At which pressure does the lattice parameter b of VSnS4 (Cmmm) come to 8.0021 Å, within 0.0030 Å? We answer this with calculations using PBEsol in GPAW 26.7.0. Runs are possible only at 0, 0.5, 1, 1.5 and 2 GPa, and the search therefore stays within this set.

At 0 GPa, the first calculation yields 8.0654 Å.

The current value is too high. Since pressure usually shortens the lattice parameters, the search moves to 1 GPa, which gives 8.0330 Å.

The last two runs define a line that meets the target at roughly 1.95 GPa. We take the nearest setting, 2 GPa, and get 8.0022 Å.

This lies within the tolerance, and the search ends after three runs.